My goal was a volume per atom of 25.344 Å³ for Si3GeSn2 (I-4m2), within 0.070 Å³, by adjusting the pressure. I did the calculations in SevenNet at the SevenNet-l3i5 level. Any run I do has to be at one of 0, 1, 2 and 3 GPa, as no other settings are possible.

At 0 GPa, the first result was 25.848 Å³.

The last result was too high, and since pressure lowers the volume per atom, 1 GPa was the sensible next setting. That run gave 25.345 Å³. This meets the target of 25.344 Å³ within the tolerance, and I ended the search after two runs.